What pressure brings the lattice parameter c of TaAl2 (P6_222) to 6.830 Å, within 0.009 Å? This was settled by calculations with PBEsol, using the unnamed plane-wave code. Only 0, 4, 8, 12 and 16 GPa are available as settings for these runs.

A value of 6.921 Å was obtained from the first run, at 0 GPa.
It is known that pressure usually shortens the lattice parameters. With the current value too high, the search was therefore moved to 4 GPa, where 6.873 Å was found.
The last two runs, joined by a straight line, reach the target at about 7.6 GPa. The run at 8 GPa, the nearest available setting, gave 6.829 Å.
This agrees with the target of 6.830 Å within the tolerance. In total, three runs were made.